For HfS2 (single layer), we look for the biaxial strain in its plane that gives a band gap of 2.112 eV, to within 0.020 eV. Each run is an HSE06 calculation in VASP 6.6.1. We did not relax the structures with the same method: that step had already been done with PBEsol. The choice is restricted to 0, +0.75, +1.5 and +2.25 %, since these are the only settings at which a run can be made.

Starting at 0 %, we find 2.010 eV.

An extreme setting was used first, and it produced a value below what we want. The search can only go one way from there. The next run, with +1.5 %, gives 2.219 eV.

By a straight-line estimate from the two latest runs, we need about +0.73 %. The closest setting is +0.75 %, which gives 2.117 eV.

That is close enough to the target of 2.112 eV, so we stop.